**Screening crystals that contain tantalum for a chosen value of the formation energy**

The question here is which of 10 crystals that contain tantalum has a formation energy of -2.4174 eV/atom, within 0.0400 eV/atom. The formation energy is calculated for one candidate at a time with LAK in VASP. Already known for all candidates, the mean atomic mass is collected in the table below.

\begin{tabular}{lr}
\hline
candidate & mean atomic mass (u) \\
\hline
HfTa2SiC4 (P3m1) & 77 \\
Ta3CN2 (R32) & 97 \\
TaW2Mo (F-43m) & 161 \\
TaAu (P4/nmm) & 189 \\
TaV2MoGe2 (P4mm) & 87 \\
TaAgO3 (R-3c) & 67 \\
TaNbN2 (P3m1) & 75 \\
TiTaNb2Re4 (P2/m) & 145 \\
TaW3 (Cmmm) & 183 \\
TaVCN (R3m) & 64 \\
\hline
\end{tabular}

The choice of the next candidate draws on earlier results for crystals that contain tantalum: there, a higher mean atomic mass mostly accompanies a higher formation energy. First, TaW3 is calculated, giving a formation energy of -0.0417 eV/atom. With the value too high, TaAgO3 follows, having a lower mean atomic mass of 67 u. It gives -2.3930 eV/atom. Since the result is close enough to the target of -2.4174 eV/atom, this is the crystal sought, found after two runs.